**Screening crystals of space group C2/m for a target density**

For 10 crystals of space group C2/m, the density is computed candidate by candidate with r2SCAN+rVV10 in the unnamed plane-wave code until one reaches 5.362 g/cm³ within 0.200 g/cm³. Known values of mean atomic mass for all candidates are as follows.

```
candidate,mean atomic mass (u)
Ti3Pb2O8,52.77
NbAlO4,30.65
Sc4BN5,26.07
TaCu5,83.11
TiPtS4,61.86
Al5Ni,32.27
VSnSe4,80.92
PbSe,143.09
Sb4Te3S3,96.60
Ir3RuSi8,75.20
```

The selection is guided by earlier results for crystals of space group C2/m: in these, mean atomic mass and density mostly increase together.

1. The first calculation, for Al5Ni, yields 3.709 g/cm³.
2. The result is too low. Next is a crystal with a higher mean atomic mass: TiPtS4, with 61.86 u. It gives 5.285 g/cm³.

This crystal meets the criterion. The search ends after two runs.